We looked for the strain along the line at right angles to a shortest lattice vector under uniaxial stress that brings the minimum direct gap of W2MoS6 (single layer) to 1.74 eV (tolerance 0.01 eV), calculating with PBE in CP2K 2026.2. Calculations can only be run at the following settings: 0, +0.8, +1.6 and +2.4 %.

We started at 0 %, which gives 1.78 eV.

Starting from an extreme setting gave a value above the target. That leaves only the settings on one side, and +0.8 % comes next, at 1.74 eV. That is within the tolerance of the target, so the search stops here.